# Pressure as a means of setting the band gap of HC2 (P2_1/c)

For HC2 (P2_1/c), the pressure is sought that yields a band gap of 2.909 eV, with a tolerance of 0.020 eV. Answers are obtained from HISS calculations carried out with the unnamed code. The crystal structures were relaxed beforehand with r2SCAN+D3(BJ). The available runs are restricted to settings of 0, 1, 2 and 3 GPa.

We begin at 0 GPa, which gives 3.160 eV. A result that is too high at the outermost setting leaves only one direction open. The subsequent run therefore used 1 GPa, for which the value was 3.011 eV. A linear estimate from the last two runs gives about 1.7 GPa. The nearest setting that can be used is 2 GPa, yielding 2.915 eV. With this result inside the tolerance, the search is complete after three runs in total.